### Locating the biaxial strain in the (001) plane that yields a desired in-plane stress for Al2Ga4AsP5 (Cm)

Using VASP with PBEsol, we search for the biaxial strain in the (001) plane that brings the in-plane stress of Al2Ga4AsP5 (Cm) to −3.17 GPa within 0.30 GPa. Calculations are available only at -2, -1, +1 and +2 %.

Starting from +2 %, the calculation gives 2.88 GPa. +1 % is chosen next because the value is too high and more stretching needs more tensile stress. This run gives 1.49 GPa. Drawing a straight line through the last two results points to about −2.4 %. The run at −2 %, closest to this, gives −3.27 GPa. This value falls inside the tolerance, which concludes the search.

For reference, each run is listed below in order of execution.

\begin{tabular}{lr}
\hline
strain (\%) & in-plane stress (GPa) \\
\hline
2 & 2.88 \\
1 & 1.49 \\
-2 & -3.27 \\
\hline
\end{tabular}